The aim is to find, among 12 crystals that contain boron, one with a minimum direct gap of 1.362 eV, to within 0.100 eV. Candidates are calculated one after another with HSEsol, using VASP. Before these calculations, the structures had been relaxed with r2SCAN. Each candidate's mean atomic mass is known beforehand:

| candidate | structure | mean atomic mass (u) |
|---|---|---|
| Al2GaB3As6 | P3m1 | 50.47 |
| ScAl3B4N8 | Pm | 17.57 |
| B2PN | P3m1 | 16.65 |
| LiPbBO4 | I-4 | 41.28 |
| MgB2C2 | Pnnm | 13.99 |
| B3SbAs2 | Imm2 | 50.67 |
| Al2B3P5 | R3m | 24.13 |
| Al2B3As5 | R3m | 46.10 |
| AlB2PN2 | P3m1 | 17.93 |
| LiGeBO4 | I-4 | 22.05 |
| AlInB2N4 | P-4m2 | 27.43 |
| InBP2 | P-4m2 | 46.89 |

Among crystals that contain boron, a higher mean atomic mass has mostly gone with a smaller minimum direct gap in earlier results. The search uses this to pick candidates.

Candidate 1 is Al2GaB3As6. The calculation gives 0.879 eV. Since the value lies below the target, we take Al2B3As5, whose mean atomic mass is lower at 46.10 u. Its result is 1.365 eV. The result is within the tolerance. This is the crystal we were searching for.